## Dependence of the minimum direct gap of WTeS (Pm) on biaxial strain in the (001) plane

The question addressed is at which biaxial strain in the (001) plane the minimum direct gap of WTeS (Pm) comes to 0.549 eV, within 0.020 eV. It is answered with LDA calculations in Quantum ESPRESSO 7.5. The crystal structures had been relaxed beforehand with rev-vdW-DF2. Runs are possible only at the following settings: -1, 0, +1 and +2 %.

The initial calculation is performed at 0 % and yields 0.718 eV.

A second run at +2 % is needed, because the first value is too high and one run gives no direction. It yields 0.489 eV.

The target lies between the results at 0 % and +2 %, so +1 % is run next. It gives 0.600 eV.

The search ends without a setting being found. The results for +1 % and +2 %, which are neighbours among the available settings, enclose 0.549 eV, yet both lie outside the tolerance. +1 % comes closest, at 0.600 eV. By linear interpolation, 0.549 eV would be reached at about +1.5 %.